Solving for biaxial strain in the (111) plane: the density of WS3 (ReO3 type)

For WS3 (ReO3 type), we search for the biaxial strain in the (111) plane at which the density equals 4.73 g/cm³ within 0.01 g/cm³. All runs use PET-OMAD-S in UPET. The set of possible settings consists of -2.4, -1.2, 0, +1.2 and +2.4 % and nothing in between.

We begin with 0 %. The result is 4.65 g/cm³.

The current result is too low. We use the fact that stretching a crystal usually lowers its density and choose -1.2 % as the next setting. This run gives 4.69 g/cm³.

Through the last two results, a straight line hits the target near -2.4 %. At -2.4 %, the nearest setting we can use, we get 4.73 g/cm³.

This matches the target 4.73 g/cm³ within the tolerance, so no further run is needed. The search uses three runs.